The ionisation energy of MgGeN2 (R3m) as a function of thickness of a film with (11-20) faces

The task is to find the thickness of a film with (11-20) faces at which MgGeN2 (R3m) has an ionisation energy of 5.754 eV, to within 0.010 eV. The calculations use HSE06@PBE in GPAW. All structures had been relaxed beforehand with r2SCAN. Only the settings 4.8, 6.4, 8 and 9.6 Å are available for runs.

The first run, at 4.8 Å, gives 6.010 eV. The first result, taken at an end of the range, was too high. This leaves only one direction open. Running with 8 Å gives 5.827 eV. The direction was right, the step too short. Going further to 9.6 Å gives 5.761 eV. The value is close enough to the target, so the search ends after three runs.